## LaAs (rock salt): density against pressure

The task is to determine the pressure that brings the density of LaAs (rock salt) to 6.12 g/cm³, allowing a deviation of 0.06 g/cm³. Each run is an r2SCAN calculation in the unnamed plane-wave code. Consider only -2, -1, 0, 1.8, 4.2, 9, 18, 30, 45 and 60 GPa, since runs at any other setting are not possible here.

The run at 18 GPa returns 7.14 g/cm³.

The current result is too high. It is known that pressure raises the density. The search therefore moves to 4.2 GPa, which gives 6.29 g/cm³.

Drawing a straight line through the last two results puts the target near 1.4 GPa. The closest setting available is 1.8 GPa. It gives 6.11 g/cm³.

This lies within the tolerance, and the search ends.